The target is an ionisation energy of 5.8 eV, within 0.1 eV, and the candidates are 10 films that contain lead. Calculations with PBEsol in VASP 6.6.1 are run for one of them at a time. Before choosing, we list the mean nearest-neighbour distance of each candidate, which earlier calculations have already provided.

| candidate | crystal structure | film | mean nearest-neighbour distance (Å) |
|---|---|---|---|
| PbSO3(010) | P2_1/m | 8.0 Å | 1.734 |
| CdPb3Te4(100) | C2/m | 21.9 Å | 3.047 |
| PbS(001) | rock salt | 18.0 Å | 2.786 |
| Pb4TeSeS2(100) | C2/m | 21.1 Å | 2.879 |
| Pb5Te2Se3(110) | C2/m | 8.3 Å | 2.907 |
| Pb3TeSeS(100) | I4mm | 8.7 Å | 2.872 |
| HgPbTeS(11-20) | R3m | 7.2 Å | 2.643 |
| CaPbTe2(11-20) | – | 9 Å, Te at the surface | 3.048 |
| Ba2PbAs2(100) | Cmc2_1 | 4.5 Å | 2.958 |
| Pb2TeS(010) | – | 8 Å, S at the surface | 2.941 |

Among films that contain lead, a larger mean nearest-neighbour distance has mostly gone with a lower ionisation energy in earlier results. We use this to decide which candidate to try.

We start with PbS(001), which gives 4.4 eV.

Since the value is too low, we pick a candidate with a smaller mean nearest-neighbour distance. That is PbSO3(010), at 1.734 Å, which yields 6.0 eV.

The result exceeds the target. Next comes HgPbTeS(11-20), with a larger mean nearest-neighbour distance of 2.643 Å, and it gives 5.0 eV.

Let us take stock. The results so far, read together with the guiding rule, place the wanted mean nearest-neighbour distance between 1.734 Å and 2.643 Å, with 5.8 eV as the aim. No candidate we have not yet tried falls inside that window, so the search stops here. The nearest we came was 6.0 eV, for PbSO3(010).